# Selecting among crystals that contain boron by formation energy

Which of 12 crystals that contain boron has a formation energy of −2.09 eV/atom, within 0.10 eV/atom? The candidates were calculated one at a time with PBE+U in VASP to answer this. Earlier calculations give the volume per atom of every candidate, and these values are collected in the following table.

```
candidate            volume per atom (Å³)
MnAlBO4 (Ccc2)                      12.15
Mg3VB2O8 (Pmc2_1)                    9.86
MnCoBO4 (P2_1/c)                    10.12
GdIr2B2 (Fddd)                      14.93
Gd3Ni11Pd2B2 (Cmmm)                 13.58
Sr3Mn3B2O12 (P-62m)                 11.95
EuRhBC (P4_1)                       15.80
EuDyOsB2 (Pnma)                     19.39
TbFe3B4O12 (C2)                     10.26
TaMn3B4O12 (R32)                    10.50
EuPd4B4 (P4_2/n)                    13.62
KNiBO3 (P2_12_12_1)                 13.55
```

Since earlier results for crystals that contain boron mostly pair a larger volume per atom with a higher formation energy, candidates were chosen with this in mind. Starting with EuPd4B4, the calculation yields −0.22 eV/atom. To bring the value down, the search moves to a smaller volume per atom and takes Mg3VB2O8 (9.86 Å³), which gives −2.93 eV/atom. From a straight line through the last two results, the target should lie at a volume per atom of about 11.03 Å³. Among the remaining crystals, TaMn3B4O12, at 10.50 Å³, is closest and gives −2.48 eV/atom. To raise the value, the search moves to a larger volume per atom and takes Sr3Mn3B2O12 (11.95 Å³), which gives −2.52 eV/atom. That Sr3Mn3B2O12 moves the result away from the target shows that the volume per atom is not the only factor at work, and the search carries on. As the result falls short of the target, KNiBO3, with a larger volume per atom of 13.55 Å³, is calculated next and gives −2.14 eV/atom. The search closes with KNiBO3, whose value of −2.14 eV/atom meets the target of −2.09 eV/atom, after five runs.